Search for a target formation energy among crystals of space group Fm-3m

Which of 12 crystals of space group Fm-3m has a formation energy of -1.21 eV/atom, to within 0.10 eV/atom? The formation energy is obtained candidate by candidate from PBE calculations in GPAW 26.7.0. From earlier calculations, the candidates have the following values of mean nearest-neighbour distance.

| candidate | mean nearest-neighbour distance (Å) |
|---|---|
| Na2YAuI6 | 3.2500 |
| Ba2ZrSnO6 | 2.2695 |
| AgPb3 | 3.3303 |
| AlRu3 | 2.6325 |
| Na2YAuCl6 | 2.8542 |
| Na2YAuF6 | 2.4018 |
| TaFePb2O6 | 2.1763 |
| RbK2ScCl6 | 2.8389 |
| Ag3Pb | 2.9985 |
| Ba2ZrHfO6 | 2.2831 |
| Sr3Hg | 3.7547 |
| Ba2TaAlO6 | 2.1716 |

Earlier results for crystals of space group Fm-3m show that those with a larger mean nearest-neighbour distance mostly have a higher formation energy. This trend guides the choice of candidates. For the first candidate, AlRu3, the calculation gives -0.03 eV/atom. As the result exceeds the target, the next candidate has a smaller mean nearest-neighbour distance. This is Ba2TaAlO6, at 2.1716 Å, which gives -2.96 eV/atom. Joining the two latest results by a straight line gives a mean nearest-neighbour distance of roughly 2.4469 Å for the target. Among those left, Na2YAuF6 (2.4018 Å) is nearest, and its result is -2.53 eV/atom. The search ended without a match. The results so far and the rule that guided the search place the wanted crystal at a mean nearest-neighbour distance between 2.4018 Å and 2.6325 Å, but none of the untried candidates lies in that range. The closest result was that of AlRu3, at -0.03 eV/atom.